This part of the work searches over share of Al replaced by In for AlGaO3 (R-3) until its volume per atom matches 10.96 Å³ to within 0.10 Å³, using PBE calculations in Quantum ESPRESSO 7.5. For now, the set of settings we can run is limited to 0, 25, 50, 75 and 100 %.

At 100 %, the starting point, the result is 11.57 Å³.

A value that is too high from the very end of the range narrows things down to one side. Our next run therefore used 75 %, and it returned 10.99 Å³.

We are now within the tolerance of the target, so no further runs are needed. In total the search took two runs.